**Selecting a crystal by minimum direct gap from among crystals that contain bismuth**

Target: a minimum direct gap of 0.994 eV, within 0.070 eV, among 11 crystals that contain bismuth. Candidates are calculated sequentially with PBEsol in GPAW. The geometries used here were obtained from an earlier relaxation with r2SCAN.

Below, the candidates are listed together with their mean atomic mass, which is known beforehand.

| candidate | structure | mean atomic mass (u) |
|---|---|---|
| Ge3Bi2O9 | P6_3/m | 55.70 |
| Y2Mg3Bi4 | P-43m | 120.74 |
| YAl2BiO6 | P-3m1 | 44.78 |
| Sn2Bi2O7 | Fd-3m | 69.76 |
| NbPb2BiO6 | Amm2 | 81.23 |
| NbPb2BiO6 | I4/m | 81.23 |
| Ba2NbBiO6 | I4/m | 67.25 |
| ScAlBi2O6 | P4/mmm | 58.59 |
| ScAl2BiO6 | P-3m1 | 40.39 |
| Bi4TeSO4 | Cmmm | 105.96 |
| K2SnBiAsS6 | P3 | 61.20 |

The choice of candidate is guided by earlier results for crystals that contain bismuth: in these, the mean atomic mass and minimum direct gap mostly move in opposite directions, so a higher mean atomic mass points to a smaller minimum direct gap.

1. We begin with ScAl2BiO6, which gives 2.383 eV.
2. As the value exceeds the target, a crystal with a higher mean atomic mass is chosen next. This is NbPb2BiO6 (Amm2), at 81.23 u, and the result is 1.800 eV.
3. Since the value is too high, Bi4TeSO4 is tried next because of its higher mean atomic mass of 105.96 u. Its result is 1.060 eV.

This crystal meets the target of 0.994 eV, which concludes the search after three runs.